Which of the 13 crystals of two elements has a maximum zone-centre phonon frequency without LO shift of 202.92 cm⁻¹, to within 20.00 cm⁻¹? Calculations with PBE in VASP answer this, taking one candidate at a time.

For each candidate, the volume per atom is available from earlier calculations. The values are these:

| candidate | structure | volume per atom (Å³) |
|---|---|---|
| GeSe | R3m | 23.7 |
| AlCu | WC type | 13.7 |
| VO2 | fluorite | 8.9 |
| GaBi | zinc blende | 33.6 |
| MgS2 | R-3m | 20.9 |
| LaSc3 | Fm-3m | 27.6 |
| ZrSe2 | fluorite | 24.0 |
| SiO2 | Pbcn | 7.9 |
| SiGe | rock salt | 17.9 |
| NiCu2 | I4/mmm | 11.5 |
| W3Mo | Fm-3m | 16.1 |
| TiCo | CsCl type | 13.2 |
| GdN | rock salt | 15.5 |

The choice is guided by earlier results for crystals of two elements, in which a larger volume per atom was mostly accompanied by a lower maximum zone-centre phonon frequency without LO shift. Calculation begins with TiCo, which gives 228.83 cm⁻¹. The value is above the target, which calls for a larger volume per atom. AlCu, at 13.7 Å³, gives 298.73 cm⁻¹. For AlCu the value departs from the target against the expected trend. Factors other than the volume per atom evidently contribute, and the search proceeds. Since the value lies above the target, W3Mo is chosen for its larger volume per atom of 16.1 Å³. It yields 214.23 cm⁻¹. With this result the crystal matches the target of 202.92 cm⁻¹ within the tolerance, and the search stops.